**Finding a chosen minimum optical phonon frequency among crystals of space group I-4m2**

Here we look for a crystal among 13 crystals of space group I-4m2 with a minimum optical phonon frequency of 121 cm⁻¹, within 5 cm⁻¹, calculating the minimum optical phonon frequency with PBEsol in Quantum ESPRESSO 7.5 candidate by candidate.

Earlier calculations already give the bulk modulus for every candidate, as listed here.

```
candidate   bulk modulus (GPa)
GaIn2Sb3                    46
ZrHfO4                     188
Al2InN3                    178
Al2GaSbP2                   73
HfNiRuSi2                  204
SiGeSn2O8                  198
CdHg4Te5                    42
TiSi2C3                    200
Zn3SeS2                     76
Zn2HgSe2S                   64
ZrGeO4                     180
YGa2N3                     153
AlGa2SbAs2                  64
```

For crystals of space group I-4m2, earlier results point to a simple pattern: the bulk modulus and the minimum optical phonon frequency tend to rise together. A higher bulk modulus mostly means a higher minimum optical phonon frequency, and the choice follows from that.

A first calculation for TiSi2C3 yields a minimum optical phonon frequency of 209 cm⁻¹. That is above the target. Next comes Al2GaSbP2, with a lower bulk modulus of 73 GPa, and it gives 71 cm⁻¹. The value falls short, so the search turns to YGa2N3, whose bulk modulus is higher at 153 GPa. Its result is 120 cm⁻¹. This crystal is within the tolerance, and the search is complete.